## Finding the pressure at which In2CuAg (Pmm2) reaches a target Fermi velocity

The question addressed here is which pressure brings the Fermi velocity of In2CuAg (Pmm2) to 9.882 ×10⁵ m/s, to within 0.030 ×10⁵ m/s, and it is answered by a series of r2SCAN calculations with VASP. Runs are available at 0, 4, 8 and 16 GPa and at no other setting.

Starting at 0 GPa, we obtain 9.570 ×10⁵ m/s. With the first run placed at the outermost setting and its result below the target, every remaining candidate lies on one side. The next step is 4 GPa, and it gives 9.891 ×10⁵ m/s. With this value inside the tolerance, the search is complete after two runs. From interpolation between the runs, a value of exactly 9.882 ×10⁵ m/s corresponds to a setting of about 3.89 GPa.